Target volume per atom for HfSiC2 (P-4m2): search over strain along [100] under uniaxial stress

At which strain along [100] under uniaxial stress does the volume per atom of HfSiC2 (P-4m2) come to 12.58 Å³, within 0.02 Å³? Calculations with LDA in SIESTA 5.4.2 are used to answer this. Calculations are available only at the following settings: -3, -2, -1 and 0 %.

Starting at 0 %, the calculation returns 12.75 Å³. It is known that stretching a crystal usually gives it more volume. As the value was too high, the search moved to -2 %, and the result was 12.61 Å³. The last step went in the right direction but not far enough. The next run, further on at -3 %, gives 12.53 Å³. Neither -3 % nor -2 % gives a result within the tolerance of the target value, although the target of 12.58 Å³ lies between their results and no setting lies between them. The best available result is 12.61 Å³, at -2 %. By linear interpolation, the target would be reached near -2.4 %.

The table below lists all runs described above, in the order in which they were made.

```
strain (%),volume per atom (Å³)
0,12.75
-2,12.61
-3,12.53
```